## Target product of resistivity and mean free path of MoP (WC type): scan over biaxial strain in the (10-10) plane

The aim was to find the biaxial strain in the (10-10) plane at which the product of resistivity and mean free path of MoP (WC type) reached 11.757 ×10⁻¹⁶ Ω m², within 0.030 ×10⁻¹⁶ Ω m². This was answered with r2SCAN calculations in the unnamed code. Only the settings 0, +1.5, +3 and +4.5 % were available for the runs.

At 0 %, the first run gave 11.301 ×10⁻¹⁶ Ω m².

With the first run already at the end of the available settings and its result too low, only one side was left to search. The run at +3 % followed and gave 11.755 ×10⁻¹⁶ Ω m². That met the target of 11.757 ×10⁻¹⁶ Ω m² within the tolerance, so the search stopped.